## Matching a target minimum direct gap within a set of crystals that contain indium

We calculate the minimum direct gap of 12 crystals that contain indium one by one with LDA in FLEUR MaX-R8.1 until one reaches 1.946 eV within 0.060 eV. We use crystal structures that were relaxed beforehand with PBEsol. Each candidate comes with a known mean atomic mass, collected in the table below.

| candidate | structure | mean atomic mass (u) |
|---|---|---|
| AlIn3N4 | P3m1 | 53 |
| YGaInN3 | P3m1 | 53 |
| ScAl2InN4 | P3m1 | 34 |
| Sc2AlInN4 | R3m | 36 |
| ScInN2 | Pmmn | 47 |
| Sc5InN6 | C2/m | 35 |
| Al3InN4 | C2/m | 31 |
| YScIn2N4 | R-3m | 52 |
| YGa2InN4 | R3m | 50 |
| Y2ScInN4 | R3m | 49 |
| Al2InAs3 | Imm2 | 66 |
| Al3InSb2As2 | Amm2 | 74 |

Earlier results for crystals that contain indium show that those with a higher mean atomic mass mostly have a smaller minimum direct gap. This guides the choice of candidates.

1. Our first calculation, for AlIn3N4, gives a minimum direct gap of 0.267 eV.
2. The value falls short of the target, so we move to Al3InN4, whose mean atomic mass of 31 u is lower. It gives 1.919 eV.

This crystal meets the target of 1.946 eV, and the search stops.